Finding the pressure that gives Te2SO9 (Cmmm) a target volume per atom

The question addressed here is what pressure gives Te2SO9 (Cmmm) a volume per atom of 12.46 Å³, to within 0.10 Å³. Each step is a calculation with SevenNet-0, carried out in SevenNet 0.13.0. The available settings are limited to 0, 4, 8 and 16 GPa.

Run 1 is at 0 GPa and gives 13.45 Å³. The value so far is too high. Since pressure lowers the volume per atom, the next run used 4 GPa, which gave 13.03 Å³.

On a straight-line estimate the target falls at about 9.4 GPa, so the next run is at the nearest setting, 8 GPa. It gives 12.67 Å³. The last step went in the right direction but not far enough, so the next run is at 16 GPa, further on. It gives 12.07 Å³. The search ends without a match. The target of 12.46 Å³ lies between the results for 8 GPa and 16 GPa, which are neighbours among the available settings, yet both are outside the tolerance. 8 GPa comes closest with 12.67 Å³. Interpolating linearly gives roughly 10.8 GPa.